## A search through crystals that contain sodium for a specific band gap

To find which of 11 crystals that contain sodium has a band gap of 2.4 eV within 0.1 eV, I calculated the band gap for one candidate at a time with PBEsol in GPAW 26.7.0. Before these calculations, the structures had been relaxed with a different method, r2SCAN.

The table below gives the known mean atomic mass of each candidate.

```
candidate,mean atomic mass (u)
NaNO2 (Imm2),17.2
NaInW2O8 (I-4),52.8
Na3TaSe3S (R3m),64.9
KNaAg4S3 (Cm),65.5
Na2Ag4S3 (C2/m),63.7
Na3BiO4 (P2/c),42.7
NaTi2BiO6 (R3),42.4
Na3AsS4 (I-42m),34.0
K2Na2H4Se3S (Cm),33.1
K5NaSe3 (P-62m),50.6
NaPt3C (P6/mmm),124.0
```

Earlier results for crystals that contain sodium show that those with a higher mean atomic mass mostly have a smaller band gap. That is a useful guide when choosing the next candidate.

For KNaAg4S3, the first one tried, the band gap is 0.0 eV. To bring the value up, the next candidate needs a lower mean atomic mass. That is NaNO2, with 17.2 u, which gives 2.4 eV. So this crystal is the one, found after two runs.